**Biaxial strain in the (0001) plane and the minimum direct gap of Al2SbP (R3m)**

For Al2SbP (R3m), the question was at which biaxial strain in the (0001) plane its minimum direct gap would equal 0.425 eV, within 0.007 eV. It was answered with PBEsol calculations run in VASP 6.6.1. No runs were possible at settings other than -2, -1, 0, +1 and +2 %.

The search began at +1 %, which gave 0.322 eV. Since the result was too low and a single run did not show the direction, -1 % was tried next. The value there was 0.397 eV. The straight line through the two latest points met the target at about -1.7 %. At -2 %, the nearest available setting, the result was 0.425 eV. Since this lay within the tolerance, the search was complete.